### Pressure as a handle on the lattice parameter b of NiRu3 (Immm)

Using vdW-DF-cx in SIESTA, we vary the pressure for NiRu3 (Immm) until its lattice parameter b comes to 4.257 Å, within 0.001 Å. The set of possible settings is limited to 0, 1.5, 3 and 4.5 GPa.

The search begins with a run at 1.5 GPa, which gives 4.261 Å.

Because pressure usually shortens the lattice parameters, a value that is too high calls for 3 GPa next. This run gives 4.254 Å.

There is no setting that works here. The target of 4.257 Å falls between the results for 1.5 GPa and 3 GPa, two neighbouring settings, and both miss it by more than the tolerance. 3 GPa is nearer, at 4.254 Å. A straight-line estimate gives about 2.4 GPa.